The task is to find, among 8 crystals of the Cu3Au type, one with a Fermi velocity of 3.1 ×10⁵ m/s within 0.2 ×10⁵ m/s. Candidates are calculated one by one with revPBE in GPAW 26.7.0. From earlier calculations, the candidates have the following values of volume per atom:

\begin{tabular}{lr}
\hline
candidate & volume per atom (Å³) \\
\hline
TiNi3 & 12.0 \\
Pt3Sn & 16.9 \\
InPt3 & 16.8 \\
LaPd3 & 19.4 \\
ScPd3 & 16.4 \\
VIr3 & 14.2 \\
Fe3Pt & 13.4 \\
Mg3In & 23.4 \\
\hline
\end{tabular}

For crystals of the Cu3Au type, earlier results link a larger volume per atom to a higher Fermi velocity in most cases. The choice of the next candidate follows this trend. For the first candidate, Mg3In, the Fermi velocity comes out as 10.4 ×10⁵ m/s. Too high, so the search moves to a smaller volume per atom. The choice is Fe3Pt, with 13.4 Å³, which gives 3.0 ×10⁵ m/s. This is the crystal that was looked for, and the search stops here.